## Tuning the ionisation energy of ZrHf4Se10 (single layer) through the biaxial strain in its plane

Using CP2K with PBEsol, we search for the biaxial strain in its plane at which the ionisation energy of ZrHf4Se10 (single layer) equals 5.976 eV to within 0.040 eV. For this question, results are available only for 0, +1.2, +2.4 and +4.8 %.

At 0 %, the first calculation yields 5.589 eV. Since the first run sat at an extreme setting and gave too low a value, only one direction is left to search. The next run used +1.2 %. It gave 5.720 eV. Fitting a straight line to the last two points, we expect the target at roughly +3.5 %. The closest available choice, +2.4 %, yields 5.841 eV. By a linear estimate through the last two runs, the target lies near +3.7 %. The run at +4.8 %, the nearest available setting, gives 6.054 eV. At this point the search stops. The results for +2.4 % and +4.8 %, two adjacent settings, enclose the target of 5.976 eV, but neither is within the tolerance, and no setting lies between them. Of the two, +4.8 % comes closest with 6.054 eV. Interpolating linearly, one would expect the target near +3.9 %.